Finding a specified minimum direct gap among crystals that contain sulfur

The question is which of 10 crystals that contain sulfur has a minimum direct gap of 1.27 eV, within 0.09 eV. We calculate the minimum direct gap for one candidate at a time, with rev-vdW-DF2 in VASP 6.6.1. Previous calculations provide the volume per atom of all candidates, and we summarise them in the table that follows.

| candidate | structure | volume per atom (Å³) |
|---|---|---|
| CdS | NiAs type | 20.676 |
| Pb3SO6 | Cmcm | 18.105 |
| W3TeSe2S3 | Cm | 20.092 |
| HS | P4_12_12 | 15.606 |
| Sn4SeS3 | Imm2 | 24.799 |
| Bi4Te3S3 | R3m | 30.062 |
| Bi2S3 | R-3m | 26.075 |
| WMo3S8 | P-6m2 | 17.877 |
| Mo2SeS3 | Imm2 | 18.516 |
| Pt2Sn2SeS7 | P3m1 | 20.996 |

For crystals that contain sulfur, earlier results indicate that the minimum direct gap is mostly smaller when the volume per atom is larger. The next candidate is chosen with this in mind.

We begin with W3TeSe2S3. Result: 1.15 eV. The value falls short of the target. A candidate with a smaller volume per atom is Mo2SeS3 (18.516 Å³), and its result is 1.23 eV. That meets the target of 1.27 eV, so the search stops with this crystal.